We want to find the biaxial strain in the (0001) plane at which MgZnO2 (P3m1) has a mean nearest-neighbour distance of 2.004 Å, within 0.002 Å. To find it, we use calculations with PBE, carried out in VASP. Calculations are available only at the following settings: -2, -1, 0, +1 and +2 %.

The search begins at 0 %, where the result is 1.996 Å.

The value so far is too low. Since stretching a crystal usually moves its atoms apart, the next setting should lie on the side this indicates, so we try +1 %. It gives 2.003 Å.

That is close enough to 2.004 Å, and the search stops after two runs.